Dependence of the in-plane stress of SiGe5N8 (R-3m) on biaxial strain in the (0001) plane

The search described here concerns the biaxial strain in the (0001) plane at which the in-plane stress of SiGe5N8 (R-3m) attains −20.5 GPa, allowing a deviation of 2.0 GPa. It relies on calculations with PBE, run in Quantum ESPRESSO. Calculations can be performed only at the following settings: -3, -1.5, +1.5 and +3 %.

At −1.5 %, the first run produces a value of −9.8 GPa. It is known that more stretching needs more tensile stress. As the value at this stage is too high, the search proceeds to −3 %, which gives −20.6 GPa. This value lies within the tolerance, and the search concludes. Interpolating between the calculated points, the target of exactly −20.5 GPa would be reached at approximately −2.99 %.